We search 8 crystals that contain iron for a net spin moment per atom of 2.16 μB, allowing 0.06 μB. The candidates are calculated one after another with PBE, using VASP. The density of states near the Fermi level of the candidates, from earlier calculations, is as follows.

```
candidate	DOS within 0.2 eV of the Fermi level (states/eV per atom)
Fe3CoNiPt (Amm2)	0.90
LuFe2B2 (I4/mmm)	0.53
FeRuSb2O6 (C2/m)	0.61
Fe3Ni3AsP2 (Pm)	0.69
Fe4Co3Ni (I4/mmm)	1.07
Fe7Ni (Im-3m)	0.98
Fe7CoN2 (P4/mmm)	1.05
FeRuBi2O6 (Cm)	0.53
```

Earlier results for crystals that contain iron show that those with a higher density of states near the Fermi level mostly have a larger net spin moment per atom. This guides the choice.

1. The first candidate is FeRuBi2O6, with a net spin moment per atom of 0.58 μB.
2. Too low. A higher density of states near the Fermi level should help, so the next candidate is Fe7CoN2, with a density of states near the Fermi level of 1.05 states/eV per atom. It gives 1.88 μB.
3. The result is below the target. We therefore turn to a crystal with a higher density of states near the Fermi level, namely Fe4Co3Ni (1.07 states/eV per atom), and obtain 2.12 μB.

No further crystals need to be checked, since this one is within the tolerance of the target.